**Screening of crystals of space group Imm2 for a chosen maximum zone-centre phonon frequency without LO shift**

Which of 10 crystals of space group Imm2 comes to a maximum zone-centre phonon frequency without LO shift of 234 cm⁻¹, within 20 cm⁻¹? Calculations with PBEsol in VASP, made one candidate at a time, answer this.

The table below lists the volume per atom of each candidate, taken from earlier calculations.

```
candidate,volume per atom (Å³)
NaLaZr2O6,13.36
B5SbAs2P2,13.55
Al2GaSbP2,22.96
GaInBAs3,21.01
BaSrSn2S6,24.44
YScBN3,11.60
Si9C,17.70
Al4GaAs5,22.88
BaSrSn2Se6,28.47
B3AsP2,12.20
```

In earlier results for crystals of space group Imm2, those with a larger volume per atom mostly had a lower maximum zone-centre phonon frequency without LO shift. I relied on this when choosing the next candidate. A first calculation for B5SbAs2P2 gave 745 cm⁻¹. The value was too high. BaSrSn2Se6 has a larger volume per atom (28.47 Å³) and gave 203 cm⁻¹. To bring the value up, I chose Al2GaSbP2, whose volume per atom is smaller at 22.96 Å³. Its result was 413 cm⁻¹. As the result was above the target, the next candidate needed a larger volume per atom. BaSrSn2S6, with 24.44 Å³, gave 337 cm⁻¹. The search ended without a match. From the results so far and the rule that guided the search, the wanted crystal should have a volume per atom between 24.44 Å³ and 28.47 Å³, yet none of the untried candidates falls in that range. The closest result was that of BaSrSn2Se6, at 203 cm⁻¹.